We search 9 point defects in crystals that contain fluorine for one with a substitution energy of 3.3 eV to within 0.3 eV, running r2SCAN calculations in GPAW 26.7.0 one candidate at a time.

Earlier calculations give the distance to the site's neighbours of each candidate, listed below.

```
candidate  crystal structure                      defect  mean distance to neighbours (Å)
Rb2NaYF6               Fm-3m  Zr-doped, cell of 40 atoms                            2.114
CaF2                fluorite  Te-doped, cell of 24 atoms                            2.540
AlF3                    R-3c  Si-doped, cell of 32 atoms                            1.886
Al2GaF9                 Cmmm  Cl-doped, cell of 24 atoms                            2.184
K2SiF6                 Fm-3m  Rb-doped, cell of 36 atoms                            2.930
KMgF3       cubic perovskite  Rb-doped, cell of 35 atoms                            2.852
KHF2                  I4/mcm  Rb-doped, cell of 32 atoms                            2.831
CdSnF6                   R-3  In-doped, cell of 32 atoms                            2.130
NaBiF4                  R-3m  Cd-doped, cell of 24 atoms                            2.377
```

For point defects in crystals that contain fluorine, earlier results suggest a simple guide: a larger distance to the site's neighbours usually comes with a lower substitution energy.

First up is In-doped CdSnF6. Its substitution energy is 0.6 eV. The value falls short, so we look for a smaller distance to the site's neighbours. Si-doped AlF3 has 1.886 Å and gives 6.7 eV. The last two results, joined by a straight line, call for a distance to the site's neighbours of about 2.022 Å. We take Zr-doped Rb2NaYF6, the nearest remaining match at 2.114 Å, and get 3.3 eV. That matches the target of 3.3 eV, so this is the crystal we were looking for, found after three runs.